### Which biaxial strain in the (001) plane gives the wanted band gap for TiO2 (I4_1/amd)

Question: at which biaxial strain in the (001) plane does the band gap of TiO2 (I4_1/amd) come to 3.39 eV, within 0.01 eV? I answer it with HSE06 calculations in the unnamed plane-wave code. The geometries come from an earlier PBEsol relaxation. The available settings are 0, +1, +2 and +3 %, and nothing in between.

At 0 % the result is 3.65 eV.

I started at one end of the available settings and the value was too high. Every remaining setting lies on one side. With +1 % the value is 3.55 eV.

A linear estimate gives about +2.6 %. I take +3 %, the nearest setting, and get 3.39 eV.

That is within the tolerance, so I stop here.

For reference, I list the runs above in chronological order.

| strain (%) | band gap (eV) |
|---|---|
| 0 | 3.65 |
| 1 | 3.55 |
| 3 | 3.39 |